The density of Ge3Sn (P-4m2) is to be brought to 5.031 g/cm³, within 0.010 g/cm³, by choosing the biaxial strain in the (100) plane. PBE calculations in the unnamed code are used. The possible settings are -1, 0, +1 and +2 %. Values between them were not calculated.

The search starts at 0 %. This gives 5.189 g/cm³.
So far the value was too high. The search moved to +2 % because stretching a crystal usually lowers its density. This run gave 5.037 g/cm³.
This is within the tolerance, and the search ended.